We asked at which biaxial strain in the (010) plane the volume per atom of Ba2TaBiO6 (C2/m) reaches 16.203 Å³, to within 0.050 Å³, and answered this with HSE06 calculations in VASP. Runs could be performed only at -3, -1.5, 0, +1.5 and +3 %.

We started at +1.5 %, which gives 15.955 Å³. At this point the value is too low. It is known that stretching a crystal usually gives it more volume. Following this, we chose +3 %, which gives 16.235 Å³. With this, the target of 16.203 Å³ is met within the tolerance, and the search is finished after two runs.